Picking out one of the single layers with a given effective hole mass

Here there are 11 single layers, and the goal is the one whose effective hole mass comes to 1.432 mₑ, within 0.050 mₑ. Each candidate is calculated separately with LDA (VWN), using FLEUR MaX-R8.1. The geometries used here come from an earlier relaxation with PBE+D3(BJ). The earlier calculations give us the minimum direct gap of every candidate, as the table shows:

| candidate | minimum direct gap (eV) |
|---|---|
| ZrSe2 | 1.02 |
| CaClF | 3.59 |
| WS2 | 1.91 |
| WSeS | 1.80 |
| ZrNCl | 2.08 |
| MoSeS | 1.68 |
| In2TeSe | 1.01 |
| Bi2TeSe2 | 1.18 |
| MoS2 | 1.78 |
| SnS2 | 1.66 |
| MgI2 | 3.89 |

Among earlier results for single layers, those with a larger minimum direct gap mostly have a larger effective hole mass, so that is what guides the choice here. We start with Bi2TeSe2, and its effective hole mass comes out as 0.669 mₑ. The value is too low. The next choice is therefore WS2, which has a larger minimum direct gap of 1.91 eV, and its result is 0.417 mₑ. Contrary to the rule of thumb, WS2 ends up further from the target. Clearly more than the minimum direct gap matters, but the search continues. Since that is too low, CaClF, with a larger minimum direct gap of 3.59 eV, is next. Result: 1.428 mₑ. So this is the crystal we were looking for.